# Solution: the thickness of a hydrogen-capped film with (11-20) faces needed for a given band gap of Si3Ge (R3m)

At which thickness of a hydrogen-capped film with (11-20) faces does the band gap of Si3Ge (R3m) reach 1.097 eV, within 0.030 eV? Calculations with PBEsol in the unnamed code answer this. Runs are possible at 5.8, 7.8, 9.7 and 11.6 Å and at no other setting.

We start at 5.8 Å. The result is 1.383 eV. Next comes 7.8 Å, which gives 1.087 eV. It is chosen because the first run, made at the extreme setting, gave a value that was too high, so only settings on the opposite side are left to try. This is within the tolerance of the target, so the search ends here.